Which of 13 films with (110) faces has an ionisation energy of 4.579 eV, within 0.100 eV? To answer this, candidates are calculated one after another using PBE in SIESTA. Note on method: the structures were relaxed with PBEsol ahead of, and independently of, the calculations reported here. Earlier calculations give the following values of band gap for the candidates.

```
candidate	crystal structure	film	band gap (eV)
LuNbO4(110)	I4_1/amd	5.0 Å	3.77
MgZnHF3(110)	Cmcm	9.0 Å	5.56
AlSb(110)	zinc blende	15.2 Å	0.53
Ge(110)	Ia-3	4.9 Å, H-capped	1.54
ZnBe3O4(110)	Amm2	5.1 Å	3.30
VCrO4(110)	Cmcm	9.2 Å	0.20
BaTe(110)	rock salt	9.8 Å	2.06
Ca3BN3(110)	P4/mmm	12.5 Å	0.87
CsKMnH6(110)	F-43m	12.0 Å	2.05
InCuSe2(110)	I-42d	4.1 Å	1.45
ZnSe2(110)	Pa-3	6.6 Å	0.84
AlGa2N3(110)	–	10 Å, Al at the surface	1.85
AlP(110)	–	10 Å, P at the surface	0.95
```

The choice is guided by earlier results for films with (110) faces, in which a larger band gap usually accompanies a higher ionisation energy. A first calculation, for AlP(110), returns 5.560 eV. This is too high, so a crystal with a smaller band gap comes next: VCrO4(110), whose band gap is 0.20 eV. It gives 4.616 eV. This meets the target of 4.579 eV to within tolerance, and the search among the crystals ends.